This search looks for the biaxial strain in the (001) plane giving AlNi (CsCl type) a c-axis Drude plasma energy of 6.947 eV, with a tolerance of 0.030 eV. Each run is a PBE calculation in VASP. Worth bearing in mind that runs are limited to -1.5, -0.75, +0.75 and +1.5 %.

At -1.5 % the calculation returns 7.399 eV.
Value too high on the first run, at the limit of the range. With only one side left to try, -0.75 % is the obvious next step. It returns 7.258 eV.
A straight line through the last two runs reaches the target at about +0.90 %. The nearest setting available is +0.75 %, which gives 6.966 eV.
Inside the tolerance, so no further runs are needed. Three runs in all.